From 14 crystals that contain aluminium, a crystal with a formation energy of -0.5928 eV/atom, within 0.0600 eV/atom, was sought. Each candidate was calculated individually with PBEsol in VASP 6.6.1.

Values of the volume per atom from earlier calculations are given for all candidates in the table that follows.

```
candidate              structure  volume per atom (Å³)
AlGa2InSb4                   R3m                 30.26
AlGa2BP4                    P3m1                 17.99
YAl2Ga2InN6                   P1                 12.49
AlCuAg                      Imm2                 14.13
Li3Al2                      R-3m                 15.87
Sc3Al2N5                    C2/m                 10.11
Al12BiSb2As3P6                P1                 23.22
AlGaO3          cubic perovskite                  9.61
LaAl2BiO6                     R3                 10.84
Al7Pd3                     Im-3m                 16.48
Al3Ni4Pt                   Im-3m                 12.06
AlGa3InBP6                    P1                 19.19
Al6InN7                     R-3m                  8.88
AlGa2InAsP3                 Ima2                 22.05
```

The choice was guided by earlier results for crystals that contain aluminium, in which a larger volume per atom mostly went with a higher formation energy. The initial candidate, AlGa2BP4, gave a formation energy of -0.2498 eV/atom. The next candidate, Li3Al2, was chosen for its smaller volume per atom of 15.87 Å³, because the previous value was too high. It gave -0.1829 eV/atom. With Li3Al2, the value departed from the target, contrary to the guide. Since the volume per atom was evidently not the only influence, more candidates were tried. Since the value exceeded the target, the next candidate had a smaller volume per atom. This was Al3Ni4Pt (12.06 Å³), which gave -0.5879 eV/atom. This crystal met the requirement, and the search ended after three runs.